Selection from crystals with the half-Heusler structure by band gap

Among 12 crystals with the half-Heusler structure, a crystal with a band gap of 4.68 eV, within 0.20 eV, was sought. The band gap was calculated for one candidate at a time with PBE+D3 in CP2K. The candidates and their volumes per atom, as obtained in earlier calculations, are as follows.

| candidate | volume per atom (Å³) |
|---|---|
| BaIBr | 43.2 |
| RbNaTe | 43.4 |
| MgAuSn | 22.7 |
| BaIF | 36.6 |
| AlInC | 16.6 |
| ZnAlC | 12.2 |
| LiAgS | 17.2 |
| BaICl | 40.9 |
| KNaTe | 39.5 |
| AlGaC | 13.9 |
| NaLiSe | 21.9 |
| NaLiS | 19.1 |

Within crystals with the half-Heusler structure, earlier results link a larger volume per atom to a larger band gap in most cases. The candidates were chosen on this basis. Starting with NaLiSe, the band gap comes out as 2.53 eV. The value lies below the target. BaIF, whose volume per atom is larger at 36.6 Å³, was calculated next and gives 4.72 eV. With this result within the tolerance, the search is complete. It required two runs.